# Searching among crystals that contain selenium for a chosen minimum direct gap

Which of 10 crystals that contain selenium has a minimum direct gap of 3.721 eV, within 0.100 eV? We answer this by calculating candidates one by one with mBJ in VASP 6.6.1. All structures were first relaxed with r2SCAN and then used as they were. The mean atomic mass of each candidate is already known and is listed below.

```
candidate	mean atomic mass (u)
LuVSe4 (I4_1/amd)	90.3
ZnBeSe2 (I-42d)	58.1
Sn7Te3Se3S (Cm)	105.9
Cd2SeS (P-6m2)	84.0
NaScSe2O6 (Pnma)	32.2
PbSe (NiAs type)	143.1
Zr3HfSe8 (C222)	90.3
SrMoSe4 (I4_1/a)	83.2
Tl3SeO4F (I4/mcm)	86.1
GaInSe2 (I222)	85.6
```

Earlier results help here. Among crystals that contain selenium, those whose mean atomic mass is higher mostly have a minimum direct gap that is smaller, and this guides the choice.

1. The search opens with LuVSe4, whose minimum direct gap is 0.775 eV.
2. Being below the target, this points to a lower mean atomic mass, so we try NaScSe2O6 at 32.2 u. It yields 5.036 eV.
3. A linear estimate from the last two results suggests a mean atomic mass near 50.1 u. The closest remaining candidate is ZnBeSe2, at 58.1 u, which yields 3.729 eV.

It matches the target of 3.721 eV, and the search stops with this crystal.